Finding the biaxial strain in the (0001) plane that gives MoS2 (R3m) the band gap we want

You wanted to know at which biaxial strain in the (0001) plane MoS2 (R3m) has a band gap of 1.285 eV, to within 0.006 eV. I ran HSE06@PBE in GPAW at several settings to find out. All structures had been relaxed beforehand with PBE+D3(BJ). For the setting itself, the options are limited to -3, -2, -1 and 0 %.

Starting at 0 %, the calculation gave 1.254 eV. After the first result came back too low at an end of the range, the search could only go one way. -1 % was next in line and returned 1.284 eV. With that, the target of 1.285 eV is met within the tolerance, and the search is done.